### Screening of crystals that contain sulfur for a target value of band gap

A crystal with a band gap of 1.91 eV, within a tolerance of 0.10 eV, is sought among 9 crystals that contain sulfur. Calculations are performed one crystal at a time, with HSE06+D3(BJ) in the unnamed code. All structures were relaxed beforehand with PBEsol, and these geometries were kept for the present calculations. The candidates and their previously known mean atomic masses are as follows.

\begin{tabular}{lrr}
\hline
candidate & structure & mean atomic mass (u) \\
\hline
K2SeS2 & Cmc2\_1 & 44 \\
ZnBeS2 & R3m & 35 \\
TiCdCu2S4 & I-42m & 52 \\
Sr2MgB2S6 & C2/m & 38 \\
Cd4HgS5 & Imm2 & 81 \\
TaVS5 & Pm & 56 \\
K2S3 & Cmc2\_1 & 35 \\
Hg6SeS5 & P-4m2 & 120 \\
TaTeS & F-43m & 114 \\
\hline
\end{tabular}

In earlier results for crystals that contain sulfur, the mean atomic mass and the band gap mostly move in opposite directions: a higher mean atomic mass goes with a smaller band gap. This trend is used in selecting the next candidate.

The search begins with K2S3, giving 2.37 eV. Since the value was above the target, K2SeS2 was tried next, with a higher mean atomic mass of 44 u. The result was 1.87 eV. The result lies within the tolerance, and the crystal is taken as the one that was looked for.